The aim here is to find the biaxial strain in the (0001) plane at which C (R-3m) has an in-plane stress of 25.12 GPa, to within 3.00 GPa. The runs were done with GFN1-xTB in tblite. Bear in mind that we can only look at -2, -1, +1 and +2 %, since those are the settings for which runs can be done here.

A first calculation at +1 % yields 14.24 GPa. The value so far is too low. Since more stretching needs more tensile stress, the next setting to try is +2 %, which gives 27.01 GPa. The search is finished: the result lies within the tolerance, reached in two runs. By interpolation between the runs, the value would equal 25.12 GPa at roughly +1.85 %.